The question is which biaxial strain in the (0001) plane gives ZrSiC2 (P3m1) a band gap of 1.13 eV, within 0.02 eV. It is answered by calculations with HSE06@PBE, carried out in GPAW. The structures used had previously been relaxed with r2SCAN. Calculations are available only at the following settings: -1.5, -0.75, 0, +0.75 and +1.5 %.

A first calculation at 0 % gives 0.92 eV.

Too low so far. To find out which way to move, a second run is made at +0.75 %, and it yields 1.03 eV.

A linear estimate from the last two runs puts the target at about +1.43 %. The closest setting available is +1.5 %, and it gives 1.14 eV.

This value is acceptable, being within the tolerance, and the search concludes with three runs in all.